### TiNbN2 (P4/mmm): finding the biaxial strain in the (001) plane that gives a chosen in-plane stress

For TiNbN2 (P4/mmm), the in-plane stress depends on the biaxial strain in the (001) plane. Runs with PET-MAD-S 1.6 in UPET are used to find where it equals 8.31 GPa, within 1.00 GPa. The available runs are limited to -1.5, -0.75, +0.75 and +1.5 %.

The first run, at -1.5 %, gives -10.48 GPa.

The value so far is too low. It is known that more stretching needs more tensile stress. The next setting is therefore +0.75 %, on the side this points to. It gives 4.49 GPa.

A linear estimate from the last two runs puts the target near +1.32 %. We run at +1.5 %, the closest available setting, and obtain 8.55 GPa.

This meets the target of 8.31 GPa within the tolerance. The search stops after three runs.